Searching crystals that contain rubidium for a given minimum direct gap

Which of these 14 crystals that contain rubidium reaches a minimum direct gap of 7.100 eV, within 0.200 eV? We find out by running HSE06@PBE in GPAW on one candidate after another. The crystal structures had been relaxed beforehand, using PBEsol.

The mean atomic mass is already known for every candidate, as listed below.

```
candidate                  mean atomic mass (u)
Cs5RbCl6 (P-3m1)                           80.2
RbAgO (I4/mmm)                             69.8
Rb5NaSe3 (P-62m)                           76.4
Rb2PdF6 (Fm-3m)                            43.5
RbHS (P2_1/m)                              39.5
RbClO3 (P2_1/m)                            33.8
Rb4PdPtC4 (C2/m)                           69.1
Rb2SnBr6 (Fm-3m)                           85.5
CsRbMgSe2 (P-4m2)                          80.1
RbAuO (I4/mmm)                             99.5
CsRbH2 (R-3m)                              55.1
RbCdF3 (cubic perovskite)                  51.0
Rb3As5O9 (P31m)                            45.6
Rb2InAgF6 (Fm-3m)                          50.8
```

Earlier results for crystals that contain rubidium show that those with a higher mean atomic mass mostly have a smaller minimum direct gap. We use this to guide the choice.

Our first calculation, for RbAuO, gives 2.936 eV.

Since the result is below the target, we pick RbCdF3, with a lower mean atomic mass of 51.0 u. Result: 6.926 eV.

That matches 7.100 eV within the tolerance, so this crystal is our answer.